Finding the strain along [100] under uniaxial stress at which SrCaZrTiO6 (I-4) reaches a given volume per atom

At which strain along [100] under uniaxial stress does the volume per atom of SrCaZrTiO6 (I-4) come to 12.43 Å³, to within 0.01 Å³? We answer this question with PET-MAD-S 1.6+D3(BJ) calculations in UPET 0.3.1. Runs may be carried out at -2, -1, 0, +1 and +2 %, and at no other settings.

The first run, at -1 %, gives 12.31 Å³. Because stretching a crystal usually gives it more volume, a result that is too low tells us on which side of the current setting to look. The next run uses 0 % and yields 12.37 Å³. A straight line through the last two runs reaches the target at about +1.0 %. The nearest available setting is +1 %, which gives 12.43 Å³. The result is within the tolerance, so the target of 12.43 Å³ is met and no further runs are needed.